## Looking for a crystal with a chosen minimum direct gap among crystals that contain selenium

My aim was to find a crystal among 10 crystals that contain selenium with a minimum direct gap of 1.872 eV, allowing a deviation of 0.090 eV. Each candidate was calculated separately with mBJ in VASP. All structures were taken from an earlier relaxation with PBE.

The table below lists the mean atomic mass of each candidate, which was already known.

```
candidate    structure  mean atomic mass (u)
Zn5Te3Se2          R3m                    87
Na2Bi2SeO3        Imm2                    74
Hf4SeS7            R3m                    85
ZnHgSe2           P3m1                   106
MgZnSe2           P3m1                    62
Li2HfWSe6           R3                    85
LaCuSeO         P4/nmm                    74
GeSe         rock salt                    76
Mg2Zn3SeS4         R3m                    45
Zn2Hg2TeSe3       Fmm2                   112
```

Since earlier results for crystals that contain selenium show that a higher mean atomic mass mostly means a smaller minimum direct gap, I used the mean atomic mass to decide where to look next. My first calculation was for Mg2Zn3SeS4, with a result of 3.313 eV. The value was too high. I therefore picked LaCuSeO, with a higher mean atomic mass of 74 u, and got 1.819 eV. This crystal matches the target of 1.872 eV within the tolerance, which ended my search.